Using HSE06@PBE in GPAW, we search for the share of Br replaced by Cl that gives MgBr2 (CdI2 type) a band gap of 6.15 eV, within a tolerance of 0.07 eV. The geometries come from an earlier relaxation with PBE+D3(BJ). Only the settings 0, 25, 75 and 100 % can actually be computed here.

A first run at 100 % comes out at 6.94 eV.

We started at the edge of the range and landed too high. From here the search can only go one way, so we try 25 %. This gives 5.78 eV.

Between 25 % and 100 % lies the answer, so we go to 75 % next. The result is 6.17 eV.

That is within the tolerance, so the search ends here after three runs.